Germanium vacancies: selection by defect formation energy

One of 16 germanium vacancies is to be found whose defect formation energy is 1.891 eV, to within 0.400 eV. PBE calculations in VASP treat one candidate at a time. From earlier calculations, the candidates have the following outward shifts of the neighbours:

```
candidate	crystal structure	defect	mean outward shift of neighbours (Å)
Ge3SnSe3S	R3m	Ge vacancy (next to 3 S and 3 Se), cell of 31 atoms	0.04
Si2GeN4	Pm	Ge vacancy (site 1 of 2), cell of 27 atoms	0.01
Hf2Ge	I4/mcm	Ge vacancy, −2% biaxial strain in the (001) plane, cell of 23 atoms	-0.03
CoGe	P2_13	Ge vacancy, cell of 31 atoms	-0.04
Ge	P6_3/mmc	Ge vacancy (site 2 of 2), cell of 31 atoms	-0.27
Co4Si3Ge	R3	Ge vacancy, cell of 31 atoms	-0.05
SiGe4Sn3	P3m1	Ge vacancy (site 2 of 4), cell of 31 atoms	-0.25
Cs2TiGe3O9	P6_3/m	Ge vacancy, cell of 29 atoms	0.28
RuGe	P2_13	Ge vacancy, cell of 31 atoms	-0.05
SiGeSn	P3m1	Ge vacancy (next to 3 Ge and 1 Si), cell of 35 atoms	-0.23
Li2GeTeO6	R3	Ge vacancy, cell of 39 atoms	0.14
Si2GeSnC2	P3m1	Ge vacancy, cell of 23 atoms	-0.44
SiGe3O8	Immm	Ge vacancy (site 2 of 2), cell of 35 atoms	0.08
SiGeO4	P2/c	Ge vacancy, cell of 23 atoms	0.09
Ge3N4	P6_3/m	Ge vacancy, cell of 27 atoms	0.03
Si6Ge7Sn	R3m	Ge vacancy (site 7 of 7), cell of 41 atoms	-0.62
```

The choice uses a trend from earlier results for germanium vacancies: where the outward shift of the neighbours is larger, the defect formation energy is mostly higher.

First candidate: the Ge vacancy in SiGeSn, with 2.453 eV. The value exceeds the target, so the choice moves to a smaller outward shift of the neighbours. The Ge vacancy in Ge (−0.27 Å) gives 2.165 eV. With this result the target 1.891 eV is met, and this crystal is the answer.